**A search over the biaxial strain in its plane for a wanted minimum direct gap of BiSbTe3 (single layer)**

We look for the biaxial strain in its plane that brings the minimum direct gap of BiSbTe3 (single layer) to 0.974 eV within 0.010 eV, calculating with LDA in GPAW 26.7.0. Calculations are available only at the following settings: 0, +1.5, +3 and +6 %.

The first run, at 0 %, gives 1.012 eV. The value obtained at the extreme setting used first is too high. This leaves only the settings on one side to be examined, beginning with +1.5 %, for which the calculation gives 0.951 eV. The target of 0.974 eV is bracketed by the neighbouring settings 0 % and +1.5 %, but it is reached by neither of them within the tolerance. The smaller deviation belongs to +1.5 %, with 0.951 eV. Drawing a straight line between the two results, the target would lie at about +0.9 %.